Which of 13 crystals that contain selenium has a minimum direct gap of 0.870 eV, within 0.040 eV? The minimum direct gap is calculated for one candidate at a time, with PBE+D3 in PySCF 2.15.1. The calculations used structures relaxed beforehand with PBE+D3(BJ). For all candidates, the mean atomic mass is known in advance. The values are as follows.

```
candidate   structure  mean atomic mass (u)
Sb4Se3S3       Pmn2_1                 82.01
As2Se3           Pnma                 77.35
In2SeS           P3m1                 85.17
Al2SeS           P3m1                 41.25
SnSeS          P2_1/m                 76.58
Bi3SbTe5Se         Pm                146.57
Sb2Se3           Pnma                 96.09
Ga4SeS3          P3m1                 56.76
GaInSe2            Pm                 85.62
Ga2SeS           P3m1                 62.62
In2SeS          P-3m1                 85.17
In2Se3           Pnma                 93.31
Sb3AsSe3          R3m                 96.73
```

For crystals that contain selenium, earlier results link a higher mean atomic mass with a smaller minimum direct gap in most cases. The choice of the next candidate followed this rule.

The first candidate is GaInSe2. Its minimum direct gap is 0.420 eV. The value is too low. The search moves to a lower mean atomic mass. Ga2SeS, with 62.62 u, gives 1.055 eV. The last two results define a straight line. It reaches the target near a mean atomic mass of 69.32 u. SnSeS, with 76.58 u, is closest. It yields 0.873 eV. This crystal is therefore the one sought.